Which of 9 crystals that contain barium has a band gap of 1.72 eV, within 0.10 eV? To answer this, the band gap was calculated for one candidate at a time with PBEsol in GPAW. Each candidate's mean nearest-neighbour distance has been obtained in earlier calculations. The values are summarised in the following table.

| candidate | structure | mean nearest-neighbour distance (Å) |
|---|---|---|
| Ba3Zr2HfO9 | Cmmm | 2.26 |
| BaAlS2F | P4/mmm | 2.39 |
| BaFe2P2 | I4/mmm | 2.41 |
| Ba2SrHf3O9 | Cmmm | 2.24 |
| BaLaBiH8 | C2 | 2.28 |
| BaLaSi4 | P6/mmm | 2.69 |
| Ba3HfTi2O9 | P4/mmm | 2.16 |
| BaSrTi2O6 | I4mm | 2.09 |
| BaSeO4 | F-43m | 1.90 |

Earlier results for crystals that contain barium show that those with a larger mean nearest-neighbour distance mostly have a smaller band gap. This trend guided the choice of candidates. To begin, BaFe2P2 is taken, giving a band gap of 0.00 eV. Below target. Next is Ba3HfTi2O9, chosen for its smaller mean nearest-neighbour distance (2.16 Å), with the result 1.78 eV. Hence this crystal is the one being looked for, and no further candidates need to be examined.